The aim is to find, among 14 crystals that contain manganese, one with a volume per atom of 20.780 Å³, within 0.800 Å³. Candidates are calculated one by one with MACE-MPA-0+D3(BJ) in MACE 0.3.16.

The table lists the known mean atomic mass for each candidate.

```
candidate   structure  mean atomic mass (u)
La2MgMnO6         R-3                    45
MgMnTe2         P-4m2                    84
SrMnO3       P6_3/mmc                    38
Cs2MnF4        I4/mmm                    57
Mn2CuAsSe4         Cm                    71
BaMnO3         P6_3mc                    48
MnZn4S5          P3m1                    48
CaLa2MnO6         R-3                    47
Cs2MnF6         Fm-3m                    48
MnBi2Te4         R-3m                   140
Ca3Mn2O7         Cmcm                    29
MnGa2O4        spinel                    37
NaMnO2            P-1                    27
MnCdTe2            Cm                   106
```

The choice is guided by earlier results for crystals that contain manganese: where the mean atomic mass is higher, the volume per atom is mostly larger as well.

SrMnO3 comes first. Its volume per atom is 12.515 Å³. Too low. Next comes Mn2CuAsSe4, with a higher mean atomic mass of 71 u. Result: 22.668 Å³. A linear estimate from the last two results gives a mean atomic mass of about 65 u. The closest remaining candidate is Cs2MnF4, with 57 u. It gives 20.549 Å³. This is the crystal that was looked for, so the search ends.